### Which biaxial strain in the (010) plane gives Ta3NbS8 (Pmm2) the wanted volume per atom

PBE+D3(BJ) calculations in GPAW are used to find the biaxial strain in the (010) plane that gives Ta3NbS8 (Pmm2) a volume per atom of 18.617 Å³. A result within 0.030 Å³ counts as a match. Only -1, -0.5, 0, +0.5 and +1 % can be used as settings.

The first calculation is done at 0 %. It gives 18.340 Å³.

A value that is too low calls for a change of setting. It is known that stretching a crystal usually gives it more volume. This points to +1 %. With +1 %, the value is 18.627 Å³.

The search ends here, after two runs. The result is within the tolerance.